At which share of Ge replaced by Zr does the lattice parameter b of SiGe3O8 (P2/m) reach 2.9299 Å, within 0.0200 Å? Calculations with r2SCAN in VASP 6.6.1 answer this. The choice is limited to 0, 33.3, 66.7 and 100 %, since runs are possible only there.

A first run at 66.7 % yields 3.0204 Å. Too high, but a single run gives no direction. A second run at 33.3 % gives 2.9242 Å.

This meets the target of 2.9299 Å within the tolerance after two runs. Between the runs, exactly 2.9299 Å corresponds to about 35.3 %.